Setting the density of Mo3Si5C8 (P3m1) by adjustment of biaxial strain in the (0001) plane

Calculations with r2SCAN in VASP are used to find the biaxial strain in the (0001) plane that brings the density of Mo3Si5C8 (P3m1) to 4.75 g/cm³ within 0.01 g/cm³. Only the following settings can be evaluated: -0.75, 0, +0.75 and +1.5 %.

A first calculation at -0.75 % yields 4.86 g/cm³. At this stage the result is too high. It is known that stretching a crystal usually lowers its density. The search therefore moves to +0.75 %, where the value is 4.75 g/cm³. This is within the tolerance of the target, and the search ends.